**Matching a target ionisation energy within films with (100) faces that contain oxygen**

The question is which of 13 films with (100) faces that contain oxygen has an ionisation energy of 6.9 eV, within 0.1 eV. The ionisation energy is calculated with revPBE in SIESTA, one candidate at a time. Before these calculations, each structure was relaxed with PBEsol. Values of the band gap from earlier calculations are available for all candidates and are shown below.

| candidate | crystal structure | film | band gap (eV) |
|---|---|---|---|
| TiWO4(100) | Imm2 | 8.0 Å | 0.2 |
| Ga2O3(100) | C2/m | 6.0 Å | 2.4 |
| ZrTiO4(100) | C2/m | 10.1 Å | 2.0 |
| ZrO2(100) | P2_1/c | 5.1 Å | 3.4 |
| InHO2(100) | Pmn2_1 | 8.2 Å | 1.6 |
| MgGeO3(100) | C2/m | 6.2 Å | 3.7 |
| BaScIO2(100) | Cmcm | 12.1 Å | 1.8 |
| HfO2(100) | P4_2/nmc | 3.6 Å | 4.0 |
| Zr2SeO3(100) | – | 10 Å, Se at the surface | 0.7 |
| HfSiO4(100) | P4/nbm | 10.1 Å | 4.1 |
| Zr2SO3(100) | – | 10 Å, S at the surface | 1.4 |
| Mg2CdO3(100) | C2/m | 6.6 Å | 1.8 |
| Sr2HfSnO6(100) | I4/m | 8.5 Å | 2.6 |

Within films with (100) faces that contain oxygen, previous results suggest that a larger band gap usually comes with a higher ionisation energy, so the band gap serves as a guide. Starting with Zr2SO3(100), the calculation gives 6.4 eV. Since the result lies below the target, the next candidate should have a larger band gap. The crystal ZrTiO4(100), with 2.0 eV, gives 5.5 eV. Contrary to the rule of thumb, ZrTiO4(100) took the result further from the target, which shows that the band gap does not decide the matter alone. The search goes on. To bring the result up, a crystal with a larger band gap is needed, and ZrO2(100), with a band gap of 3.4 eV, gives 7.0 eV. This meets the target of 6.9 eV within the tolerance, so this crystal is the match, after three runs.